Search over biaxial strain in the (001) plane for WMoTe3S (Pmc2_1). Goal: band gap = 0.319 eV within 0.010 eV. Runs: vdW-DF-cx, SIESTA. Before the runs, all structures had been relaxed with rev-vdW-DF2. Runs are available only at 0, +1, +2 and +3 %.

Start at 0 %. Result: 0.612 eV. Result of the first run is above the target. That run already sat at the limit of the range, so the search can only move one way. +2 % gives 0.431 eV.

From a linear fit to the last two runs, target near +3.2 %. Closest setting +3 % gives 0.319 eV. That meets the tolerance. No further runs needed.